The question here is which share of Te replaced by S brings the formation energy of Cd3HgTe4 (Cm) to −0.31 eV/atom, with a tolerance of 0.01 eV/atom. The runs were done with PBEsol in VASP. We can run the calculations at 0, 25, 50, 75 and 100 %, and at no other settings.

The first run, at 50 %, gives −0.36 eV/atom. The result lies too low. A single run shows no direction, so we add one at 100 %, giving −0.51 eV/atom. From the last two runs, a linear estimate places the target at about 33 %. At 25 %, the nearest available setting, we obtain −0.33 eV/atom. We are closer, but not there yet. Going further, to 0 %, gives −0.31 eV/atom. That is close enough to the target of −0.31 eV/atom, and the search stops.

For reference, here are all the runs in the order they were carried out.

```json
[
  {"share replaced (%)": 50, "formation energy (eV/atom)": -0.36},
  {"share replaced (%)": 100, "formation energy (eV/atom)": -0.51},
  {"share replaced (%)": 25, "formation energy (eV/atom)": -0.33},
  {"share replaced (%)": 0, "formation energy (eV/atom)": -0.31}
]
```